## Selecting among magnesium vacancies by defect formation energy

We look among 10 magnesium vacancies for one with a defect formation energy of 8.768 eV, to within 0.200 eV. Each candidate is calculated separately with r2SCAN in VASP 6.6.1.

The outward shifts of the neighbours of the candidates, known from earlier calculations, are as follows:

```
candidate	crystal structure	defect	mean outward shift of neighbours (Å)
MgSc2S4	spinel	Mg vacancy, cell of 27 atoms	0.035
Mg5Te3Se2	C2/m	Mg vacancy (site 3 of 3), cell of 39 atoms	0.068
Mg2ZnCdS4	R3m	Mg vacancy (site 2 of 2), cell of 31 atoms	0.075
MgAl2S4	spinel	Mg vacancy, cell of 27 atoms	0.067
Mg3ZnO4	Cmmm	Mg vacancy (site 1 of 2), cell of 31 atoms	0.146
Mg2CdHgTe4	Pm	Mg vacancy (site 1 of 2), cell of 31 atoms	-0.193
Mg2Sn	P-62m	Mg vacancy (next to 6 Mg and 6 Sn), cell of 35 atoms	-0.025
MgCdS2	P3m1	Mg vacancy, cell of 35 atoms	0.066
KMgScN2	P-4m2	Mg vacancy, cell of 39 atoms	0.169
Mg3Al2O6	R3m	Mg vacancy (site 2 of 3), cell of 43 atoms	0.211
```

For magnesium vacancies, previous results indicate that the defect formation energy mostly rises with the outward shift of the neighbours: a larger outward shift of the neighbours tends to mean a higher defect formation energy. The choice of candidate follows this trend.

1. Run 1: the Mg vacancy in MgAl2S4, giving 5.623 eV.
2. To bring the value up toward the target, we try a larger outward shift of the neighbours. The Mg vacancy in Mg3Al2O6, at 0.211 Å, gives 8.837 eV.

This crystal meets the target of 8.768 eV within the tolerance, so it is the one we were looking for, found after two runs.